At which share of Cs replaced by K does the density of Cs6InAs3 (P2_1/m) equal 3.31 g/cm³, within 0.08 g/cm³? Calculations with PBE in the unnamed code settle it. The search is limited to 0, 25, 41.7, 75 and 100 %. Runs cannot be made at any other setting.

First run: at 100 %, the value is 2.75 g/cm³. Run one sat at the edge of the available settings. It came out too low. The remaining candidates all lie on one side. Next is 41.7 %. Its value is 3.55 g/cm³.

The last two runs suggest, on a straight line, a setting of about 59 %. The nearest available one is 75 %. At 75 %, the value is 3.25 g/cm³. This run at 75 % gives 3.25 g/cm³. That is close enough to 3.31 g/cm³. The search ends here.